The band gap of Ga3AlN4 (Pm) as a function of shear strain between [010] and [001]

We searched for the shear strain between [010] and [001] that brought the band gap of Ga3AlN4 (Pm) to 2.374 eV, to within 0.007 eV, using LDA calculations in CP2K. The structures used here had first been relaxed with PBEsol. Only a fixed set of settings was available for the simulations: 0, +1.5, +3 and +4.5 %.

The search began at +3 %, which gave 2.320 eV. The first value was too low. Without knowing which way to move, we ran a second calculation at +4.5 %, which gave 2.265 eV. The last two runs, joined by a straight line, pointed to roughly +1.5 %. At +1.5 %, the closest setting on offer, the result was 2.370 eV. That settled it. The result lay within the tolerance, and three runs had been enough.